The task is to find which of 11 films with (001) faces has an ionisation energy of 7.45 eV, to within 0.10 eV. We work through the candidates one by one. The calculations use r2SCAN in GPAW 26.7.0.

Below is the band gap of each candidate. These numbers are from earlier calculations.

```
candidate,crystal structure,film,band gap (eV)
CsGaS2(001),C2/c,8.3 Å,3.19
Al2Si2O7(001),C2/c,4.4 Å,4.54
RbF(001),rock salt,17.2 Å,5.70
NaBF4(001),Cmcm,10.3 Å,8.78
CaSO4(001),Cmcm,14.0 Å,6.38
Ag4WO4(001),I4/mmm,9.7 Å,1.68
AlN(001),rock salt,14.2 Å,3.83
KNaTe(001),Pnma,18.5 Å,2.41
GeSn(001),Pmma,"12.3 Å, H-capped",0.21
CsBaI3(001),Pnma,10.1 Å,4.16
PbTe(001),rock salt,12.9 Å,1.37
```

Earlier results for films with (001) faces show a trend. Those with a larger band gap mostly have a higher ionisation energy. I used this to choose the next candidate.

We start with Al2Si2O7(001). The result is 6.46 eV.

The result is below the target. The next candidate should have a larger band gap. We choose CaSO4(001), at 6.38 eV. It gives 7.45 eV.

It meets the target within the tolerance. The search needed two runs to find this crystal.